## Locating the pressure that gives ScHO2 (Cmc2_1) a chosen lattice parameter a

This brief seeks the pressure that brings the lattice parameter a of ScHO2 (Cmc2_1) to 3.20 Å within 0.01 Å, using r2SCAN+rVV10 in VASP 6.6.1. The available settings are limited to 0, 2, 4 and 6 GPa.

First run: 3.25 Å at 0 GPa.

With the result too high and given that pressure usually shortens the lattice parameters, the search moves to 4 GPa: 3.22 Å.

Drawing a straight line through the last two results gives about 6.7 GPa, so the next run is at 6 GPa, the nearest setting. It gives 3.20 Å.

This is within the tolerance, so the search ends.